Dependence of the mean nearest-neighbour distance of Ge (diamond) on biaxial strain in the (001) plane

This section locates, by Tersoff calculations in LAMMPS, the biaxial strain in the (001) plane for which the mean nearest-neighbour distance of Ge (diamond) equals 2.461 Å within 0.001 Å. Calculations are available only at 0, +0.5, +1 and +1.5 %.

At 0 %, the first calculation yields 2.449 Å. It is known that stretching a crystal usually moves its atoms apart. As the result was too low, the search moved to +1 % and obtained 2.461 Å. The target of 2.461 Å is thus met within the tolerance, and the search stops here.